Search log for MgAg (CsCl type): which pressure gives a maximum zone-centre phonon frequency without LO shift of 229 cm⁻¹, with a tolerance of 2 cm⁻¹? Each point is a PBEsol calculation in VASP 6.6.1. Runs can be done at 0, 2.5, 5 and 10 GPa only.

The search starts at 0 GPa, which gives 210 cm⁻¹. With the starting run at the edge of the range and its value too low, all remaining candidates lie on one side. Result for 2.5 GPa: 222 cm⁻¹. Fitting a straight line to the last pair of runs points to about 4.0 GPa. At 5 GPa, the nearest setting on offer, the result is 233 cm⁻¹. Closing this search with no hit. Best result is 233 cm⁻¹ from 5 GPa. The target, 229 cm⁻¹, falls between the results for the adjacent settings 2.5 GPa and 5 GPa, and a straight line between them would reach it near 4.1 GPa.